# Control of the density of Ta2S5 (C2/m) by share of S replaced by Se

This search seeks the share of S replaced by Se at which the density of Ta2S5 (C2/m) equals 6.4 g/cm³ within 0.1 g/cm³, computed with vdW-DF-cx in SIESTA. The accessible settings are restricted to 0, 20, 60, 80 and 100 %.

A first calculation at 100 % yields 8.0 g/cm³.

The opening run at an extreme setting came out too high, which leaves settings on one side only. At 60 %, the value is 7.2 g/cm³.

From a straight line through the last two points, the target lies near 20 %. The run at 20 %, closest to it, yields 6.8 g/cm³.

The last step did not go far enough. The next run, at 0 %, gives 6.3 g/cm³.

This is within tolerance of the target, and no further runs are needed.

By interpolation, the value 6.4 g/cm³ itself corresponds to about 4.0 %.